### Finding the share of Sb replaced by As that gives Ga2SbP (P-4m2) a chosen Young's modulus

Using UPET with PET-OMAD-S, we search for the share of Sb replaced by As at which the Young's modulus of Ga2SbP (P-4m2) equals 86.7 GPa to within 0.8 GPa. Calculations can be run only at the settings 0, 33.3, 66.7 and 100 %.

A first run at 100 % gives a value of 102.4 GPa.

Too high at the first, end-of-range setting. That leaves settings on one side only. The next, 66.7 %, gives 99.4 GPa.

Since the last step went the right way without going far enough, we take 0 %, further along. It yields 86.6 GPa.

This is within the tolerance, so the search ends here.

By interpolation between the runs, the exact value 86.7 GPa corresponds to about 0.5 %.

For reference, here are all of these runs again, in the order in which they were made.

| share replaced (%) | Young's modulus (GPa) |
|---|---|
| 100 | 102.4 |
| 66.7 | 99.4 |
| 0 | 86.6 |